Question: which biaxial strain in the (110) plane gives WSi2 (I4/mmm) an in-plane stress of -10.5 GPa, to within 2.0 GPa? Runs with the unnamed plane-wave code at the HSE12s level settle it. Runs are available only at -3, -1.5, +1.5 and +3 %.

A first calculation at +3 % yields 16.1 GPa. Because more stretching needs more tensile stress, a result that is too high points to +1.5 %. That run gives 8.7 GPa. From a straight line through the last two runs, the estimate is -2.4 %. The run at -3 %, nearest to it, gives -22.7 GPa. A straight line through the last two runs reaches the target near -1.3 %. The nearest available setting, -1.5 %, gives -10.3 GPa. The target, -10.5 GPa, is met within tolerance, and the search ends.